**Finding the pressure that gives MgGe2PbO5 (P3m1) the wanted volume per atom**

At what pressure does the volume per atom of MgGe2PbO5 (P3m1) come to 14.896 Å³, within 0.040 Å³? This is settled by calculations with the unnamed code using rVV10. Calculations are available only at 0, 0.5, 1, 1.5 and 2 GPa, so the answer has to be drawn from these settings.

The search begins at 2 GPa, where the result is 14.362 Å³. The result so far was too low, and since pressure lowers the volume per atom, the next run used 1 GPa, which gave 14.705 Å³. On a linear estimate the target lies at about 0.44 GPa, and at 0.5 GPa, the nearest setting available, one obtains 14.890 Å³. Since this meets the target of 14.896 Å³ within the tolerance, the search ended here, having required three runs in all.